## Finding the share of Si replaced by Ge that gives SiO2 (Fd-3m) a set mean nearest-neighbour distance

Which share of Si replaced by Ge gives SiO2 (Fd-3m) a mean nearest-neighbour distance of 1.669 Å, within 0.006 Å? Each run is a rigid-ion Morse calculation in LAMMPS 22 Jul 2025. The available settings are 0, 25, 50, 75 and 100 %, and no runs can be made at other values.

At 50 % the calculation gives 1.627 Å.
Too low. One run does not show which way to go, so a second run is made at 25 %: 1.615 Å.
The step went the wrong way, so the next run is at 75 %. Result: 1.671 Å.
That is near enough to 1.669 Å, so the search ends after three runs.

The table gives every run in the order it was carried out.

| share replaced (%) | mean nearest-neighbour distance (Å) |
|---|---|
| 50 | 1.627 |
| 25 | 1.615 |
| 75 | 1.671 |